The task is to find the shear strain between [001] and [100] at which LaYAl2O6 (Imm2) has a mean nearest-neighbour distance of 1.9808 Å, to within 0.0004 Å. The calculations use PET-OMAD-S in UPET. The available settings are 0, +1.8, +3.6 and +5.4 %, and no others can be used for a run.

The starting run at 0 % comes out at 1.9862 Å.

With the first run at one end of the range giving too high a value, the search can only continue toward the other end. The next step is +1.8 %, which yields 1.9841 Å.

The linear estimate from the two latest results is about +4.6 %. The closest setting to that is +5.4 %, which gives 1.9772 Å.

A straight line through the last two runs reaches the target at about +3.5 %. The nearest setting available is +3.6 %, and it gives 1.9808 Å.

This matches the target of 1.9808 Å within the tolerance, so the search stops after four runs.